Among 16 crystals that contain nitrogen, I search for an electronic permittivity of 4.785 within 0.100, using r2SCAN+D3(BJ) in the unnamed plane-wave code for one candidate after another. For each candidate, the band gap is available from earlier calculations:

| candidate | band gap (eV) |
|---|---|
| InAlN2 (P3m1) | 1.40 |
| Si3CN4 (Pm) | 1.26 |
| YScAlN3 (P3m1) | 0.70 |
| CuCSN (P6_3mc) | 2.10 |
| InAlN2 (P-4m2) | 1.58 |
| CuSeCN (P6_3mc) | 2.13 |
| GaN (wurtzite) | 2.41 |
| YScInN3 (P3m1) | 1.54 |
| YScGaN3 (P3m1) | 1.17 |
| Al3Ga2InN6 (P31m) | 2.68 |
| AlGaInN3 (Cc) | 2.17 |
| CdCN2 (R-3m) | 2.83 |
| GaAlN2 (P3m1) | 3.46 |
| SiCN2 (Pmn2_1) | 1.97 |
| Ga2InN3 (Cmc2_1) | 1.44 |
| SiN (Pnnm) | 2.06 |

Earlier results for crystals that contain nitrogen show that those with a larger band gap mostly have a lower electronic permittivity. I used this to choose among the candidates. I start with CuSeCN, whose electronic permittivity comes out at 4.617. The last result falls short, so I turn to SiN, whose band gap of 2.06 eV is smaller. This gives 4.829. It matches the target of 4.785, so the search ends with this crystal.